We look for the pressure that brings the volume per atom of CaCO3 (R-3c) to 11.63 Å³, within 0.04 Å³, using PBEsol calculations in VASP. Each candidate setting must come from this list: 0, 2, 4 and 6 GPa.

The first run, at 0 GPa, gives 12.20 Å³. The current value is too high. It is known that pressure lowers the volume per atom, so the search shifts to 2 GPa and finds 11.90 Å³. A linear estimate places the target around 3.8 GPa. We take the nearest setting, 4 GPa, and obtain 11.64 Å³. The value falls inside the tolerance around the target, which ends the search after three runs.

The table below lists every run described above, in the order we carried them out.

| pressure (GPa) | volume per atom (Å³) |
|---|---|
| 0 | 12.20 |
| 2 | 11.90 |
| 4 | 11.64 |